## Crystals of space group Fm-3m screened by mean nearest-neighbour distance

This search looks among 11 crystals of space group Fm-3m for a mean nearest-neighbour distance of 2.2056 Å within 0.0300 Å. Candidates are taken one by one, and each is calculated with PET-MAD-S 1.6 in UPET 0.3.1.

The following table lists the candidates together with their known mean atomic mass.

```
candidate  mean atomic mass (u)
AlPt7                    174.07
Cs2ScInI6                118.70
Rb2GeF6                   39.73
Ba2ScNbO6                 50.85
Rb2MgZnH6                 26.67
Sr2LiReO6                 46.44
Au3Pd                    174.33
ZrSnPb2O6                 72.03
Sr2TiSnO6                 43.78
Na2LiScF6                 21.19
Cs2KAgF6                  52.68
```

The choice is guided by earlier results for crystals of space group Fm-3m, in which a higher mean atomic mass mostly goes with a larger mean nearest-neighbour distance.

1. Rb2GeF6 is the first candidate. Its result is 2.0754 Å.
2. Because the last result is too low, the next choice is Ba2ScNbO6, a crystal with a higher mean atomic mass (50.85 u). It gives 2.1956 Å.

With this result inside the tolerance, the search stops here, after two runs.